A crystal with a maximum zone-centre phonon frequency without LO shift of 180.1 cm⁻¹ (tolerance 20.0 cm⁻¹) is sought among 10 crystals of space group P4mm. Each candidate is calculated in turn, using SevenNet-l3i5 in SevenNet. Earlier calculations give the mean nearest-neighbour distance of all candidates. They are collected in the following table.

```
candidate    mean nearest-neighbour distance (Å)
Ti3NbCN3                                  2.1192
NaNbBi2O6                                 2.1725
Na2Mg2CS                                  2.4377
MnFeNi3Pt3                                2.5473
CoNiCu3Pt                                 2.5168
Mn2Cu2BiAs                                2.6780
AlGaFePd                                  2.5189
CdFePtPb                                  2.8174
Mg2ZnCdO4                                 2.1078
Zn2Fe3Co3C2                               2.0147
```

For crystals of space group P4mm, a larger mean nearest-neighbour distance has mostly been found together with a lower maximum zone-centre phonon frequency without LO shift in earlier results. The next candidate was selected on this basis.

Starting with Na2Mg2CS, a maximum zone-centre phonon frequency without LO shift of 476.7 cm⁻¹ is obtained. The value exceeds the target. A larger mean nearest-neighbour distance is chosen, that of CdFePtPb (2.8174 Å), giving 166.5 cm⁻¹. The crystal sought is therefore this one. No further candidates were examined.